The aim here is to find, among 13 crystals of four elements, one with a minimum direct gap of 2.634 eV to within 0.070 eV. Each candidate gets its own B3PW91 calculation in PySCF 2.15.1, one after the other. Before these calculations, we relaxed all structures with PBEsol.

Below is the mean atomic mass for every candidate, known before the search starts.

```json
[
  {"candidate": "GaBSbP", "structure": "P3m1", "mean atomic mass (u)": 58.3},
  {"candidate": "KTiCuN2", "structure": "P-4m2", "mean atomic mass (u)": 35.7},
  {"candidate": "CsTiCuN2", "structure": "P-4m2", "mean atomic mass (u)": 54.5},
  {"candidate": "Cd4Te2SeS", "structure": "Pm", "mean atomic mass (u)": 102.0},
  {"candidate": "AlGa3As3P", "structure": "Pm", "mean atomic mass (u)": 61.5},
  {"candidate": "AlInAsP", "structure": "R3m", "mean atomic mass (u)": 61.9},
  {"candidate": "GaInCu2O4", "structure": "P-3m1", "mean atomic mass (u)": 47.0},
  {"candidate": "GaB3SbAs3", "structure": "Pmm2", "mean atomic mass (u)": 56.1},
  {"candidate": "AlCuAs2P2", "structure": "C2", "mean atomic mass (u)": 50.4},
  {"candidate": "Si3Ge3SnC", "structure": "Cm", "mean atomic mass (u)": 54.1},
  {"candidate": "AlGaIn2As4", "structure": "P3m1", "mean atomic mass (u)": 78.3},
  {"candidate": "ZnCdTeSe", "structure": "P3m1", "mean atomic mass (u)": 96.1},
  {"candidate": "Al3GaSbAs3", "structure": "Pmm2", "mean atomic mass (u)": 62.1}
]
```

For crystals of four elements, past results suggest that a smaller minimum direct gap usually comes with a higher mean atomic mass. We pick candidates with that in mind.

We began with AlGaIn2As4, whose minimum direct gap comes out at 0.938 eV. Since we fell short, the next candidate is GaInCu2O4, whose mean atomic mass is lower at 47.0 u. It comes out at 2.997 eV. The straight line through the last two results reaches the target at a mean atomic mass of about 52.5 u, so Si3Ge3SnC, with 54.1 u, is next. It comes out at 1.047 eV. From the last two points, a straight line suggests a mean atomic mass of about 48.3 u. We picked AlCuAs2P2, the closest remaining candidate at 50.4 u, and got 2.273 eV. Here is where things stand: no remaining candidate has a mean atomic mass between 47.0 u and 50.4 u, which is the window the results and the search rule point to. The nearest value we found was 2.273 eV, for AlCuAs2P2. That closes the search.